## Setting the volume per atom of GeTe (R3m) by adjusting the biaxial strain in the (0001) plane

This page records a search for the biaxial strain in the (0001) plane at which the volume per atom of GeTe (R3m) comes to 27.207 Å³, with a tolerance of 0.070 Å³. All runs use PBE in GPAW 26.7.0. The runs are restricted to -2.4, -1.2, 0, +1.2 and +2.4 %. No other settings can be used.

We start at -1.2 %, which gives 27.532 Å³.

So far the result is too high, and we know that stretching a crystal usually gives it more volume. That points to -2.4 % as the next setting. It gives 27.223 Å³.

This meets the target of 27.207 Å³ within the tolerance, so no further runs are needed.